Problem: 11 crystals of space group C2/m are candidates for a shear modulus of 121.63 GPa, within 4.00 GPa. We calculate them one by one with PET-OMAD-S in UPET.

Start from volume per atom, known for each candidate from earlier calculations.

```
candidate  volume per atom (Å³)
Ti5Se2S2                 16.666
Hf2Ta5N7                 10.704
Ta3NbC4                  10.965
VMoSi4                   12.899
Ge7C                     19.698
Al3Sn                    19.221
TaNbGa6                  15.424
Sc7InN8                  11.316
Sc5InN6                  11.373
TaP2                     15.566
Hf8C3N3                  13.463
```

For crystals of space group C2/m, earlier results show that those with a larger volume per atom mostly have a lower shear modulus, so the choice follows volume per atom.

The first candidate is Ti5Se2S2, with a shear modulus of 42.71 GPa.

Too low, so the next pick has a smaller volume per atom: Sc5InN6, 11.373 Å³, giving 135.62 GPa.

By a straight line through the last two points, the target needs a volume per atom near 12.170 Å³. VMoSi4, with 12.899 Å³, is closest among the rest and yields 148.51 GPa.

The result for VMoSi4 moved away from the target, against the rule of thumb, so volume per atom is not all that counts. The search goes on. Since the value is too high, TaNbGa6 follows, its volume per atom being larger at 15.424 Å³. It yields 64.95 GPa.

A linear estimate places the target at about 13.711 Å³ in volume per atom. Of the remaining crystals, Hf8C3N3 (13.463 Å³) is nearest. Result: 121.48 GPa.

This crystal meets the tolerance and ends the search.